I tried to determine the biaxial strain in the (0001) plane at which Ta3W2C5 (R-3m) reaches a volume per atom of 10.983 Å³, allowing a deviation of 0.040 Å³. All runs were done with r2SCAN in VASP. My calculations are limited to the settings -1.5, 0, +1.5 and +3 %.

My first run, at 0 %, gave 10.856 Å³. Because stretching a crystal usually gives it more volume, and my value was too low, I tried +1.5 % next and obtained 11.059 Å³. So the search ended here. The settings 0 % and +1.5 % are next to each other, and their results bracket 10.983 Å³ without either being close enough. I report +1.5 % as the closest, with 11.059 Å³. Drawing a straight line between the two results, I estimate that the target would be reached at about +0.9 %.